For Mg2Zn2CdO5 (R3m), runs with PBEsol in SIESTA search for the strain along [0001] under uniaxial stress that brings the uniaxial stress to 2.276 GPa, within 0.500 GPa. Runs are possible only at -3, -1.5, +1.5 and +3 %.

First run: -1.5 %, giving -2.544 GPa. So far the result is too low. Because more stretching needs more tensile stress, the search turns to +3 %. The run there gives 5.151 GPa. From the last two results, a straight line suggests roughly +1.3 %. The nearest choice is +1.5 %, which gives 2.495 GPa. The target of 2.276 GPa is met within the tolerance, and the search is complete after three runs.